## Which of the crystals of space group C2 meets the minimum optical phonon frequency target

Using GFN1-xTB in tblite, candidates from 11 crystals of space group C2 are calculated in turn to find a minimum optical phonon frequency of 57.1 cm⁻¹, within 4.0 cm⁻¹.

For guidance, the known mean atomic mass of all candidates:

```
candidate   mean atomic mass (u)
AlGa2As2P                     58
Al2GaIn2P5                    51
Al3Ga4As7                     63
HfTi5C2N2                     47
Al2AsP                        40
ZrTi5C2N2                     38
B5As2P3                       30
Ga2AsP                        61
Si5SnC6                       28
Al5Ga2As7                     57
Si3Ge5Sn2                     68
```

Earlier results for crystals of space group C2 show that those with a higher mean atomic mass mostly have a lower minimum optical phonon frequency. This guides the choice.

The first candidate is AlGa2As2P. Its minimum optical phonon frequency comes out as 64.6 cm⁻¹.

The value lies above the target. A higher mean atomic mass is called for, and Ga2AsP, at 61 u, gives 66.8 cm⁻¹.

Ga2AsP breaks the rule of thumb: its result lies further from the target. The mean atomic mass does not settle everything, and the search continues. Since the value is too high, Al3Ga4As7 is tried next for its higher mean atomic mass of 63 u. It gives 61.4 cm⁻¹.

Since the value is too high, Si3Ge5Sn2 is tried next for its higher mean atomic mass of 68 u. It gives 56.2 cm⁻¹.

That matches the target of 57.1 cm⁻¹ within the tolerance. Search done after four runs.